### How strain along [010] under uniaxial stress controls the volume per atom of NaLaZr2O6 (Imm2)

At what strain along [010] under uniaxial stress does the volume per atom of NaLaZr2O6 (Imm2) reach 13.515 Å³, within 0.010 Å³? Calculations with PBEsol in VASP answer this. The choice of settings is fixed. Calculations can be done at -1, 0, +1 and +2 %, and at no other values.

First try: 0 %. This gives 13.359 Å³.

We know that stretching a crystal usually gives it more volume. The current value is too low. This points to +2 % as the next setting. The result is 13.515 Å³.

It meets the tolerance. In total the search took two runs.